**Screening crystals that contain antimony for a chosen effective electron mass**

We are looking for an effective electron mass of 0.21 mₑ, within 0.01 mₑ, among 11 crystals that contain antimony. The effective electron mass is calculated for one crystal at a time, with rev-vdW-DF2 in Quantum ESPRESSO. Earlier calculations give the minimum direct gap for each candidate, as listed here.

| candidate | minimum direct gap (eV) |
|---|---|
| AlSbO3 (P4mm) | 2.0 |
| Sn2SbS2I3 (Cmc2_1) | 0.7 |
| SrPbSbI (R3m) | 1.4 |
| TaPb2SbO6 (Pmm2) | 1.1 |
| Ge2Sb2Te4S (R3m) | 0.6 |
| B5SbN6 (Cm) | 3.2 |
| SbSI (Pnma) | 1.6 |
| TaSn2SbO6 (Amm2) | 1.3 |
| GeBi2Sb2S7 (P3m1) | 0.4 |
| BiSbTe2S (Cm) | 0.6 |
| SiPbSbP (R3m) | 1.1 |

For crystals that contain antimony, earlier results show the minimum direct gap and the effective electron mass mostly rising together, so a larger minimum direct gap suggests a larger effective electron mass. That guides our choice. Our first calculation is for B5SbN6, and it gives an effective electron mass of 1.03 mₑ. Since the result exceeds the target, the next candidate has a smaller minimum direct gap. This is GeBi2Sb2S7 (0.4 eV), which gives 0.21 mₑ. This crystal fits the target, and the search is done.